## Crystals that contain antimony: selection of a crystal with a given density

For 14 crystals that contain antimony, the task is to find one whose density equals 5.2 g/cm³ within 0.2 g/cm³, by calculating the density of single candidates in CP2K with PBE. The mean atomic mass of each candidate is already known and is listed below.

| candidate | structure | mean atomic mass (u) |
|---|---|---|
| PbSb2O6 | P-31m | 60.7 |
| Sb3As5 | R3m | 92.5 |
| Al2GaInSb4 | Pmm2 | 90.7 |
| Mg3SbAs | Pmm2 | 53.9 |
| RbK2SbCl6 | Fm-3m | 49.8 |
| Mn4SbAs3 | P-6m2 | 70.8 |
| InAlSb2 | P3m1 | 96.3 |
| Al2In4Sb3P3 | P3m1 | 81.0 |
| In2B2SbN3 | Amm2 | 51.9 |
| Al3Sb2As | Imm2 | 66.6 |
| LaYRu4Sb4 | C2/m | 111.9 |
| AuSbSeS | Amm2 | 107.4 |
| Ga2SbP | P4/mmm | 73.0 |
| LiAg2Sb | Heusler | 86.1 |

In earlier results for crystals that contain antimony, the mean atomic mass and the density mostly rise together: a higher mean atomic mass goes with a higher density. This trend is used in selecting the next candidate.

Starting with Al3Sb2As, a value of 4.0 g/cm³ was obtained.

To bring the value up, the next pick had a higher mean atomic mass. It was Al2In4Sb3P3, whose mean atomic mass was 81.0 u, and the result was 4.6 g/cm³.

Joining the last two results by a straight line, the target corresponds to a mean atomic mass of approximately 95.4 u. The calculation for InAlSb2, the nearest remaining candidate at 96.3 u, gave 4.8 g/cm³.

Being below the target, the result points to a higher mean atomic mass. For AuSbSeS (mean atomic mass 107.4 u), the calculation gave 7.9 g/cm³.

After four runs, the search was concluded. According to the guiding rule and the values computed so far, a suitable crystal would be expected to have a mean atomic mass in the range from 96.3 u to 107.4 u. None of the remaining candidates lies in this range. Of the crystals examined, InAlSb2 came closest, with 4.8 g/cm³.